### The electron affinity of single layers and a search for a target value

Using VASP with HSE06, the electron affinity is calculated for one candidate at a time, to find which of 14 single layers has a value of 4.11 eV, within 0.09 eV. The crystal structures used here had been relaxed beforehand with a different method, PBE. From previous calculations, the band gap is known for all of the candidates. These values are collected in the table.

```
candidate   band gap (eV)
ZrHf2Se3S3          1.490
ZrHfSe2S2           1.416
HfSn3Se2S6          1.400
GeSnI4              2.521
MgO                 4.254
CrMoGe2Te6          0.877
PbI2                3.275
MnBi2S4             1.808
AsN                 2.885
In8TeSe4S3          2.304
GeSn2S6             2.093
Bi4TeS5             1.601
LiScCl4             4.652
SbN                 2.640
```

For single layers, previous calculations suggest that a larger band gap usually goes together with a smaller value of the electron affinity. The search made use of this trend. The first calculation is for ZrHf2Se3S3 and gives 4.86 eV. Since the result is above the target, a crystal with a larger band gap is chosen next. This is In8TeSe4S3, whose band gap is 2.304 eV, and it gives 4.15 eV. This matches the target of 4.11 eV within the tolerance, so the search among the crystals ends here.